At what strain along [100] under uniaxial stress does the volume per atom of Al2In2Sb2AsP (Pmm2) reach 28.67 Å³, within 0.03 Å³? To be settled by PBE calculations in CP2K. Only -4.5, -3, -1.5 and 0 % can be run, and nothing else is available.

Began at 0 % and got 29.01 Å³. As the value is too high and stretching a crystal usually gives it more volume, the search moves to -3 %. This gives 28.66 Å³. This is close enough to 28.67 Å³, so the search ends here, after two runs. For exactly 28.67 Å³, interpolation between the runs gives a setting of about -2.91 %.